**Solution: picking one of the crystals that contain palladium with a set mean nearest-neighbour distance**

Problem: which of 14 crystals that contain palladium has a mean nearest-neighbour distance of 2.2678 Å, within 0.0200 Å? The mean nearest-neighbour distance is calculated with LDA in SIESTA, one candidate at a time. The mean atomic mass of each candidate is already known:

| candidate | structure | mean atomic mass (u) |
|---|---|---|
| Mn3Pd | Pmm2 | 67.8 |
| Ag3Pd | P-6m2 | 107.5 |
| Ni3PdSi4 | Pm | 49.4 |
| AgPd | Pmmn | 107.1 |
| In2Pd | antifluorite | 112.0 |
| LiPd2Sn | Heusler | 84.6 |
| Pd3Pt2 | C2/m | 141.9 |
| Ni2PdPtSi4 | Pm | 66.4 |
| TaPd2 | Immm | 131.3 |
| Co2PdRuSi8 | P4/mmm | 45.8 |
| TiPdSiGe | Pmn2_1 | 63.8 |
| Pd2PtIrSi4 | Pm | 89.1 |
| LiPd2Ge | Heusler | 73.1 |
| TiPd | Pmma | 77.1 |

For crystals that contain palladium, earlier results suggest that a higher mean atomic mass mostly comes with a larger mean nearest-neighbour distance. The candidates are picked with this in mind.

Starting with Pd3Pt2, the result is 2.7165 Å. To bring the value down, LiPd2Ge is taken next, since its mean atomic mass is lower (73.1 u). The result is 2.5766 Å. The result lies above the target, so Ni3PdSi4, whose mean atomic mass is lower at 49.4 u, is tried. It gives 2.2803 Å. Since this result meets the target within the tolerance, this crystal is the answer.